Out of 11 crystals that contain indium, which one comes to a maximum zone-centre phonon frequency without LO shift of 536.34 cm⁻¹, within 20.00 cm⁻¹? We check the candidates one after another with WC in SIESTA. Earlier calculations already give the volume per atom of each candidate, as listed below.

| candidate | volume per atom (Å³) |
|---|---|
| CuInS2 (P-4m2) | 21.1 |
| GaInN2 (R3m) | 13.7 |
| LaIn3 (Cu3Au type) | 26.3 |
| LaInCu2 (Heusler) | 19.3 |
| In2SbAs (P-4m2) | 31.9 |
| In2BrCl (R-3m) | 32.6 |
| TiIn (P4/mmm) | 18.7 |
| GaIn2N3 (Immm) | 11.8 |
| In2AsP (R3m) | 27.3 |
| LiInSnSb2 (P-4m2) | 32.8 |
| GaInAs2 (R3m) | 26.0 |

Earlier results for crystals that contain indium offer a useful guide: those with a larger volume per atom mostly have a lower maximum zone-centre phonon frequency without LO shift.

We start with In2AsP, which comes out at 303.21 cm⁻¹.

That is too low, so the next pick has a smaller volume per atom: TiIn, at 18.7 Å³. It gives 238.88 cm⁻¹.

Contrary to the rule of thumb, TiIn takes us further from the target. The volume per atom is clearly not the whole story, but the search continues. Since the value falls short, we look for a smaller volume per atom and choose GaIn2N3, with 11.8 Å³. Its result is 532.54 cm⁻¹.

This is the crystal we were looking for.